The goal is a Young's modulus of 223 GPa, within 8 GPa, and the candidates are 9 crystals that contain silicon. Calculations with PET-OMat-S in UPET 0.3.1 are done for one candidate at a time. For each candidate, the volume per atom has been calculated before. These values are collected in the table below.

```
candidate            volume per atom (Å³)
TiIrSi2 (Pmmm)                       13.9
BeFeNiSi (F-43m)                      9.8
VSiC2 (R3m)                          11.1
Si2GeC (I2_12_12_1)                  15.5
ZnSiAs2 (I-42d)                      22.2
AuSi (NiAs type)                     18.4
Ti4Ni2WMoSi8 (Cm)                    14.3
Tl2SiF6 (Fm-3m)                      18.0
ZrHfTi2Si6Ge2 (C2)                   15.8
```

In earlier results for crystals that contain silicon, the volume per atom and the Young's modulus mostly move in opposite directions, so that a larger volume per atom tends to mean a lower Young's modulus. The candidates are picked with this in mind.

First, BeFeNiSi is calculated, giving 274 GPa. The result is above the target. We therefore move to a crystal with a larger volume per atom, namely TiIrSi2 (13.9 Å³), which gives 95 GPa. A linear estimate from the last two results places the target near a volume per atom of 11.0 Å³. The closest remaining candidate is VSiC2 (11.1 Å³), which gives 221 GPa. With this result, the search for a crystal near 223 GPa is complete.